**Selecting from crystals that contain zinc for a required band gap**

We look for a crystal with a band gap of 0.637 eV, give or take 0.050 eV, among 13 crystals that contain zinc. Each candidate is calculated in turn with rVV10 in VASP 6.6.1. All structures used here were first relaxed with r2SCAN. For every candidate we already know the mean atomic mass, as listed below.

```
candidate	mean atomic mass (u)
TiZnN2 (P3m1)	35
Mg2ZnCdTe4 (Cm)	92
Mg2ZnCdSe4 (Cm)	68
Zn2Pd3 (I4/mmm)	90
ZnCdTe2 (P-4m2)	108
ZnTe (zinc blende)	96
Zn3CdSe2S2 (R3m)	66
ZnHg2Te3 (I2_12_12_1)	142
Zn2HgTe3 (I2_12_12_1)	119
Zn2SnO4 (Imma)	45
InGaZnO4 (R3m)	45
ZnTe (P6_422)	96
ZnHg5Te6 (I222)	153
```

In crystals that contain zinc, as earlier results show, the band gap mostly decreases as the mean atomic mass becomes higher. This served as our guide in the search.

The search begins with Mg2ZnCdTe4. Its band gap is 1.120 eV. Since the value is too high, the next choice is Zn2HgTe3, with a higher mean atomic mass of 119 u. Its result is 0.000 eV. A linear estimate from the last two results gives a mean atomic mass of about 104 u. The closest remaining candidate is ZnCdTe2, at 108 u. It gives 0.602 eV. This is the crystal we were looking for, so the search ends here.